We want to find the biaxial strain in the (0001) plane at which KNbO3 (R3m) has a strain normal to the plane of 0.71 %, give or take 0.10 %. The runs use PBEsol in VASP 6.6.1. We can run the calculation at -2, -1, +1 and +2 %, and at no other setting.

A first run at -2 % yields 1.37 %. The result so far is too high, and a crystal that is stretched in a plane usually gets thinner across it. On that basis the search continues with -1 %, which returns 0.65 %. This is within the tolerance, so the search ends here. If we interpolate between the runs, the setting for exactly 0.71 % comes out at about -1.08 %.